Which of 10 single layers has an electron affinity of 4.291 eV, within 0.040 eV? The electron affinity is calculated with PBEsol in GPAW 26.7.0 with local orbitals for one candidate at a time. The geometries had been optimized with r2SCAN prior to the calculations reported here. The following table reports the band gap of each candidate from earlier calculations.

```
candidate	band gap (eV)
Zr2Se3S	0.725
Mg2Br3Cl	3.533
Hf4Te5Se3	0.000
Bi2Te3	1.039
Bi2Se3	1.104
W2SeS3	1.736
Mo2SeS3	1.504
GaBi2SbTe6	0.386
BiSb3Te3Se3	0.534
Bi2S3	1.449
```

For single layers, earlier results indicate that the band gap and the electron affinity mostly move in opposite directions: a larger band gap tends to accompany a smaller value of electron affinity. The choice of candidates follows this.

1. The first candidate is Bi2Se3, with an electron affinity of 4.359 eV.
2. To bring the value down, the next candidate is Bi2S3, with a larger band gap of 1.449 eV. Its result is 4.310 eV.

This crystal fulfils the condition, which concludes the search.